Young's modulus of RbCl (rock salt) as a function of share of Cl replaced by I

The goal is the share of Cl replaced by I at which RbCl (rock salt) has a Young's modulus of 17.5 GPa, to within 0.4 GPa. Runs use PBEsol in VASP. Runs are restricted to 0, 25, 50, 75 and 100 %, and no other settings can be requested.

Starting at 0 %, the result is 21.6 GPa. 25 % is tried next and gives 18.4 GPa. It was the only direction left, because the first run used an extreme setting and its value was too high. This moves toward the target without reaching it. Going on to 50 % gives 16.4 GPa. Between 25 % and 50 % there is no further setting, and the target 17.5 GPa lies between their results. Neither is within the tolerance. The closest result is 18.4 GPa, from 25 %. Interpolating linearly, the target would be met at about 36 %.